**Finding the pressure that gives Li2Te (antifluorite) a desired lattice parameter a**

To find out which pressure gives Li2Te (antifluorite) a lattice parameter a of 6.39 Å, within 0.01 Å, we carry out a series of PBEsol calculations in Quantum ESPRESSO 7.5. Calculations are available only at the following settings: 0, 0.5, 1 and 1.5 GPa.

At 0 GPa, the first run gives 6.43 Å. With the result too high, we can rely on a simple physical fact: pressure usually shortens the lattice parameters. The setting that this suggests next is 1 GPa, and it gives 6.36 Å.

From a linear estimate based on the last two runs, the target should be reached near 0.57 GPa. The closest setting we can use is 0.5 GPa, and it yields 6.39 Å. With that, the target is met within the tolerance, and the search ends.